**Finding the strain along [11-20] under uniaxial stress that gives SrMg2N2 (P-3m1) a chosen volume per atom**

Let us ask at what strain along [11-20] under uniaxial stress the volume per atom of SrMg2N2 (P-3m1) equals 14.162 Å³, allowing a tolerance of 0.010 Å³. The answer comes from calculations with PBEsol, made in Quantum ESPRESSO. For this question the available settings are -1.6, -0.8, 0, +0.8 and +1.6 %, and the answer must be drawn from among them.

The first run, at 0 %, gives 14.225 Å³.

The value so far is too high. Since stretching a crystal usually gives it more volume, the next setting lies on the side that corrects this, and it is -0.8 %. It gives 14.163 Å³. This is close enough to the target, and no further run is needed.